Which of these 15 crystals of space group C2 that contain oxygen has a Young's modulus of 101 GPa? We accept anything within 6 GPa and check candidates one by one with PBEsol calculations in VASP 6.6.1.

Here is the formation energy for each candidate, known from earlier calculations:

```
candidate      formation energy (eV/atom)
NaLi3Al4O8                         -2.732
YInSi2O7                           -2.840
Ti2GeO6                            -2.593
Li2Ga2TeO3                         -1.599
Na3LiAl4O8                         -2.655
LuYSi2O7                           -3.369
Al2BBiO6                           -2.410
Zr2HfO6                            -3.219
Rb2NaTi2AgO6                       -2.267
Sn2CO6                             -1.309
Sc2AlInSi4O14                      -2.946
BPS2O2                             -1.226
Al3BiO6                            -2.517
Li4ZrTiO6                          -2.781
In3Cu5O4                           -0.452
```

To choose the next candidate, we lean on earlier results for crystals of space group C2 that contain oxygen, which show that those with a higher formation energy mostly have a lower Young's modulus.

The first candidate is Al3BiO6, which gives 87 GPa. As the result falls short of the target, NaLi3Al4O8, with a lower formation energy of -2.732 eV/atom, is calculated next and gives 116 GPa. Linearly, the last two results point to a formation energy near -2.621 eV/atom. The closest candidate still open is Ti2GeO6 at -2.593 eV/atom, which gives 26 GPa. With the value below the target, Na3LiAl4O8 is tried next for its lower formation energy of -2.655 eV/atom. The result is 103 GPa. That settles it: this is the crystal we were looking for, found after four runs.